Which of 14 crystals of four elements has a band gap of 2.278 eV, within 0.200 eV? We calculate the band gap for one candidate at a time, with SCAN in GPAW. Structures come from an earlier relaxation with PBEsol.

The mean atomic mass of each candidate is already known:

```
candidate  structure  mean atomic mass (u)
GaInBSb3        P3m1                    93
BaSi2PbO6       Amm2                    50
ZrHfSi2O8      I-4m2                    38
Al2BAs2P        P3m1                    41
NaLaCd4P4       P2/m                    74
Ba2HfTiO6       P4mm                    60
SnGeSiC         P3m1                    58
AgBiAsI       Pmc2_1                   130
Si2GeSnO8         P2                    31
AlGaSbP         P3m1                    62
TiSnPb2O6     P4/mmm                    68
Ta2CuHgO6        R32                    72
Hf2SiGeO8         C2                    49
Sr2HfTiO6     P4/mmm                    50
```

In earlier results for crystals of four elements, the band gap is mostly smaller where the mean atomic mass is higher. This is used to pick candidates.

AgBiAsI comes first and gives 0.000 eV. Since the value is too low, we pick GaInBSb3, whose mean atomic mass is lower at 93 u. The result is 0.000 eV. This is too low, so next is a crystal with a lower mean atomic mass: Ba2HfTiO6, with 60 u. It gives 2.927 eV. The last two results, joined by a straight line, point to a mean atomic mass near 67 u. Among those left, TiSnPb2O6 at 68 u is closest, and it gives 2.251 eV. The target of 2.278 eV is met, and the search ends with this crystal.